This entry determines, by PBE+U calculations in the unnamed plane-wave code, the pressure at which Sr2TiSnO6 (P4/mmm) attains a lattice parameter a of 4.000 Å within 0.003 Å. Calculations can be done at 0, 2, 4 and 8 GPa and at no other settings.

The run at 0 GPa comes first and gives 4.035 Å. With the value too high at this point, I use the fact that pressure usually shortens the lattice parameters. Accordingly I run 2 GPa next, which gives 4.018 Å. On a straight line through the last two runs the target lies at about 4.1 GPa, so I go to 4 GPa, the nearest setting on offer. It gives 4.002 Å. The result falls inside the tolerance, and I stop the search at this point.

I list all runs described above in the order in which I made them.

```json
[
  {"pressure (GPa)": 0, "a (Å)": 4.035},
  {"pressure (GPa)": 2, "a (Å)": 4.018},
  {"pressure (GPa)": 4, "a (Å)": 4.002}
]
```